### Tuning the band gap of MgAlGaO4 (R3m) by biaxial strain in the (11-20) plane

The aim is to find the biaxial strain in the (11-20) plane that brings the band gap of MgAlGaO4 (R3m) to 3.43 eV, to within 0.01 eV. Calculations use r2SCAN+D3(BJ) in VASP 6.6.1. Structural relaxation was done separately, with PBEsol. Runs can only be done at -1.2, 0, +1.2 and +2.4 %.

We start at -1.2 % and obtain 3.72 eV. Starting from an extreme setting left just one direction open once the first value proved too high. Next in line is 0 %, which yields 3.65 eV. The step went the right way but not far enough, so we go on to +1.2 %. It gives 3.55 eV. Next, a linear estimate: about +2.6 %. The nearest available setting is +2.4 %, and it gives 3.43 eV. This lies within the tolerance of the target, so the search ends after four runs.

Each of the runs just described is listed below, in the order in which it was made.

```
strain (%)  band gap (eV)
-1.2                 3.72
0                    3.65
1.2                  3.55
2.4                  3.43
```